Which biaxial strain in the (0001) plane brings LaYO3 (P3m1) to the target mean nearest-neighbour distance?

At which biaxial strain in the (0001) plane does the mean nearest-neighbour distance of LaYO3 (P3m1) come to 2.296 Å, within 0.001 Å? We answer this with PBEsol calculations in VASP 6.6.1. The settings we can compute are limited to -3.6, -2.4, -1.2 and 0 %.

To begin with, we calculate at 0 % and get 2.308 Å.

The value so far is too high. Since stretching a crystal usually moves its atoms apart, the next setting to try is -2.4 %, which gave 2.295 Å.

This is close enough to the target of 2.296 Å, and the search ends after two runs.

To hit 2.296 Å exactly, interpolation between the runs points to about -2.22 %.